Finding a crystal with a given volume per atom among crystals of space group P3m1

Of 10 crystals of space group P3m1, which reaches a volume per atom of 25.0 Å³ (tolerance 0.2 Å³)? Each candidate is calculated in turn with rev-vdW-DF2 in VASP 6.6.1. Known in advance for all candidates: the mean atomic mass.

| candidate | mean atomic mass (u) |
|---|---|
| HfNbMoSe6 | 93.5 |
| Ge2Sn2SeS7 | 57.2 |
| Re3WTe6Se2 | 138.8 |
| ZrCuGe2O5 | 42.2 |
| Ga4Se3S | 68.5 |
| Ti2Ge2SnC | 62.0 |
| ReSnTe3S | 120.0 |
| ZrSn3Te3Se5 | 102.1 |
| TiSn2Se4S2 | 73.9 |
| TiWTeSe3 | 99.4 |

Guide for the search: in crystals of space group P3m1, earlier results pair a higher mean atomic mass mostly with a larger volume per atom. For TiWTeSe3, calculated first, the result is 22.3 Å³. Being below the target, this result points to a crystal with a higher mean atomic mass. ReSnTe3S, whose mean atomic mass is 120.0 u, gives 24.9 Å³. That matches the target within tolerance. The search ends with this crystal.